The search varies the biaxial strain in the (001) plane until the band gap of ZrHf3O8 (P-4m2) matches 4.472 eV within 0.010 eV, using vdW-DF-C09 in SIESTA 5.4.2. The crystal structures come from an earlier relaxation with a different method, r2SCAN. Only the settings -3, -2, -1 and 0 % are available for this search.

The first run, at 0 %, gives 4.296 eV. The opening run takes the outermost setting and falls short of the target. No setting lies further out, so the next candidate is −2 %. It gives 4.438 eV.

The direction is right, the step too small. The next run, at −3 %, gives 4.490 eV. Between the neighbouring settings −3 % and −2 % the result passes 4.472 eV, yet neither setting reaches the tolerance. The search reports −3 % as the closest, with 4.490 eV, and estimates from a straight line that the target lies at about −2.7 %.

The runs above are summarized in the next table, in the order in which they took place.

```
strain (%),band gap (eV)
0,4.296
-2,4.438
-3,4.490
```